Which of 10 crystals that contain germanium has a band gap of 0.679 eV, within 0.100 eV? To answer this, the band gap is computed for each candidate in turn, with mBJ in VASP 6.6.1. Structural relaxation preceded these calculations and was performed with PBEsol. The following table gives the known mean atomic mass of every candidate.

| candidate | mean atomic mass (u) |
|---|---|
| TiNi4GeO8 (F-43m) | 34.5 |
| Si5Ge7 (Cm) | 54.1 |
| SiGeSnO6 (P2) | 35.0 |
| Si2GeSnO8 (I-4m2) | 31.3 |
| GeSn3O8 (Pmm2) | 46.4 |
| Zn3In2GeO8 (Cm) | 44.7 |
| ZrSi2GeN4O2 (P1) | 30.8 |
| NbInGe2O8 (I-4m2) | 40.1 |
| Si5Ge5SnC (Cm) | 52.9 |
| TiZn2GeO6 (R3) | 34.7 |

In selecting candidates, use was made of the observation that crystals that contain germanium with a higher mean atomic mass mostly have a smaller band gap, according to earlier results.

ZrSi2GeN4O2 is calculated first and gives 4.325 eV. Since the result is too high, Si5Ge5SnC is chosen next for its higher mean atomic mass of 52.9 u. Its calculated value is 0.678 eV. This crystal is therefore the one sought.